# Screening of crystals of two elements by minimum direct gap

Which of 11 crystals of two elements has a minimum direct gap of 6.2 eV, within 0.3 eV? The minimum direct gap is calculated with GLLB-SC in GPAW 26.7.0, one candidate at a time. Structural relaxation was done separately, with r2SCAN, before these calculations.

The mean atomic mass of each candidate is already known and is listed below.

| candidate | structure | mean atomic mass (u) |
|---|---|---|
| In2O3 | Fdd2 | 55.53 |
| Si4Sn | C2/m | 46.21 |
| K2S | antifluorite | 36.75 |
| In2Se3 | I4_1md | 93.31 |
| GaN | P4_2/mnm | 41.87 |
| CaO | rock salt | 28.04 |
| SiO2 | P6_222 | 20.03 |
| NaS | P6_3/mmc | 27.52 |
| FeAs2 | Pnnm | 68.56 |
| MoN2 | P6_3/mmc | 41.32 |
| V2O5 | C2/c | 25.98 |

The choice is guided by earlier results for crystals of two elements, in which a higher mean atomic mass mostly coincides with a smaller minimum direct gap.

1. We start with GaN, which gives 3.2 eV.
2. The result falls short of the target. The next candidate therefore has a lower mean atomic mass: SiO2 (20.03 u), which gives 10.0 eV.
3. A straight line through the last two results puts the target at a mean atomic mass of about 32.23 u. Of the remaining candidates, CaO comes nearest (28.04 u) and gives 7.6 eV.
4. A linear estimate from the last two results places the target near a mean atomic mass of 32.71 u. The closest remaining candidate is K2S, at 36.75 u, with 6.2 eV.

With a result inside the tolerance, this is the crystal sought, found after four runs.